The task is to locate the pressure at which SnSiO4 (Cmmm) reaches a lattice parameter a of 6.28 Å, with a tolerance of 0.01 Å. Calculations were done with PBE in SIESTA. Runs are available only at 0, 2, 4 and 8 GPa.

At 0 GPa, the starting point, the result is 6.35 Å. So far the value is too high, and pressure usually shortens the lattice parameters. On that basis 2 GPa is next. Outcome: 6.33 Å. Drawing a straight line through the last two results puts the target near 7.0 GPa. At 8 GPa, the nearest setting available, the result is 6.28 Å. That is within tolerance of the target, so the search stops here.